### Dependence of the volume per atom of Mg (hcp) on biaxial strain in the (11-20) plane

The question addressed here is at which biaxial strain in the (11-20) plane the volume per atom of Mg (hcp) comes to 21.780 Å³ within 0.030 Å³. Calculations with PET-OMAD-S in UPET provide the answer. Runs can be carried out at -2.4, -1.6, -0.8 and 0 %, and at no other setting.

The search begins at 0 %, where the result is 22.412 Å³. It is known that stretching a crystal usually gives it more volume. As the result so far is too high, the search moves to -1.6 %, where the value is 21.955 Å³. Following a straight line through the two latest results leads to about -2.21 %. The nearest setting, -2.4 %, produces 21.766 Å³. This is within the tolerance, and the search ends after three runs.